### Target band gap for AlN (P-6m2): scan of number of layers

Sought: the number of layers at which AlN (P-6m2) has a band gap of 2.21 eV, within 0.03 eV. Calculations with rVV10 in the unnamed code. The available settings are limited to 1, 2, 3 and 4 layers.

At 2 layers the value is 2.40 eV. Too high, direction unknown from one run. Second run at 1 layer gives 2.73 eV. The step went the wrong way. Reversing to 4 layers gives 2.21 eV. That matches 2.21 eV within tolerance, and the search stops here, after three runs.